### Strain along [110] under uniaxial stress needed to reach a target Drude plasma energy in ZrAg (P4/nmm)

At which strain along [110] under uniaxial stress does the Drude plasma energy of ZrAg (P4/nmm) reach 4.31 eV, within 0.01 eV? This is answered here by calculations with r2SCAN in the unnamed plane-wave code. The data set covers the settings 0, +1.2, +2.4 and +3.6 % and no others.

The search starts at +1.2 %, and the value there is 4.43 eV.

That lies too high. To learn which way the value moves, a second run is made at +2.4 %. It gives 4.36 eV.

A straight line through the last two runs reaches the target at about +3.3 %. The nearest available setting is +3.6 %, which gives 4.31 eV.

That result is close enough to the target of 4.31 eV, and no further runs are needed.